### Selecting a crystal from crystals of space group Pmm2 by its transverse speed of sound

This part of the report searches 11 crystals of space group Pmm2 for one with a transverse speed of sound of 2.89 km/s, within 0.09 km/s, and the transverse speed of sound of each candidate is calculated in turn with PET-OMat-S in UPET.

The following table summarises the volume per atom of each candidate as known from earlier calculations.

| candidate | volume per atom (Å³) |
|---|---|
| In2Ni3Pd3Sb2 | 17.78 |
| VWC2 | 9.90 |
| Mn3NiPdPt | 14.16 |
| CuIrWMo | 14.56 |
| Cu5AgSn2 | 15.35 |
| AlNi2Cu | 11.67 |
| Ni3Cu3Sb2 | 13.70 |
| NiCuIrRu | 12.91 |
| AlGaIn2As3P | 25.71 |
| TaNb3P4 | 16.14 |
| CaCdSeS | 30.71 |

Previous results for crystals of space group Pmm2 reveal a tendency for a larger volume per atom to accompany a lower transverse speed of sound, and the candidates were chosen with this in mind. The first calculation was done for AlGaIn2As3P, and the result is 2.61 km/s. The result is too low, which points to a smaller volume per atom. The next candidate is therefore In2Ni3Pd3Sb2, with a volume per atom of 17.78 Å³, and it gives 1.74 km/s. Against the rule of thumb, In2Ni3Pd3Sb2 moved the result further from the target, which shows that the volume per atom alone does not decide the outcome, and the search goes on. Because the last result is too low, AlNi2Cu was taken next, as its volume per atom of 11.67 Å³ is smaller, and the calculation gives 2.95 km/s. This is close enough to the target of 2.89 km/s, so this crystal is the one that was sought, found after three runs.